Finding the strain along [110] under uniaxial stress that gives ZnSe (zinc blende) the wanted band gap

Problem: at which strain along [110] under uniaxial stress does the band gap of ZnSe (zinc blende) reach 1.98 eV, to within 0.01 eV? We answer this with r2SCAN+D3(BJ) calculations in GPAW 26.7.0. Keep in mind that calculations are available only at 0, +1.5, +3 and +4.5 %, so the answer has to be one of these settings.

A first run at +3 % gives 1.84 eV. Too low. To learn which direction helps, we make a second run at +4.5 % and obtain 1.78 eV. A straight line through the last two runs reaches the target at about -0.5 %. The nearest available setting is 0 %, which gives 1.98 eV. That is close enough to the target of 1.98 eV, and the search ends after three runs.